**Finding the biaxial strain in the (0001) plane at which Al4GaInN6 (P3m1) reaches the wanted minimum direct gap**

Using PBEsol in Quantum ESPRESSO, I looked for the biaxial strain in the (0001) plane that brings the minimum direct gap of Al4GaInN6 (P3m1) to 1.45 eV, to within 0.01 eV. Keep in mind that we can run it at -0.75, 0, +0.75 and +1.5 %, and at no other setting.

Starting at 0 %, the result was 1.41 eV. That is too low, and from one run alone it isn't clear which way to go, so the second run was at +0.75 %. It gave 1.45 eV. With 1.45 eV at +0.75 %, the target is met. In all, this took two runs.